Selecting one of the films with (100) faces by its minimum direct gap

The question is which of 12 films with (100) faces has a minimum direct gap of 1.35 eV, within 0.10 eV. The minimum direct gap was calculated for one candidate at a time, with PBE in Quantum ESPRESSO. Listed here is the mean nearest-neighbour distance of each candidate, as obtained in earlier calculations.

| candidate | crystal structure | film | mean nearest-neighbour distance (Å) |
|---|---|---|---|
| SrTiO3(100) | I4/mcm | 11.1 Å | 2.00 |
| AlIn2N3(100) | Cmc2_1 | 10.3 Å | 1.98 |
| GeSnO4(100) | Pmn2_1 | 6.2 Å | 1.86 |
| ZrO2(100) | Pca2_1 | 10.6 Å | 2.02 |
| ZrTiO4(100) | Pmn2_1 | 5.9 Å | 1.85 |
| Mg3Zn2O5(100) | C2/m | 13.1 Å | 2.03 |
| Zn5TeS4(100) | I-4m2 | 7.9 Å | 2.34 |
| AlPO4(100) | I-4 | 10.2 Å | 1.59 |
| TiSnO4(100) | Cmmm | 10.0 Å | 1.95 |
| AlGa4P5(100) | Imm2 | 5.8 Å | 2.36 |
| Al5As2P3(100) | Imm2 | 5.9 Å | 2.38 |
| TiWO5(100) | Pmn2_1 | 7.6 Å | 1.78 |

Earlier results for films with (100) faces show that those with a larger mean nearest-neighbour distance mostly have a smaller minimum direct gap, and this is used to guide the choice of candidates.

For the first candidate, SrTiO3(100), the minimum direct gap comes out as 2.56 eV. The value is too high. Moving to a larger mean nearest-neighbour distance, the next candidate was AlGa4P5(100), with 2.36 Å, and it gave 0.81 eV. A linear estimate from the last two results points to a mean nearest-neighbour distance near 2.25 Å. The closest remaining candidate is Zn5TeS4(100), at 2.34 Å, which gives 1.37 eV. This crystal is therefore the one that was sought.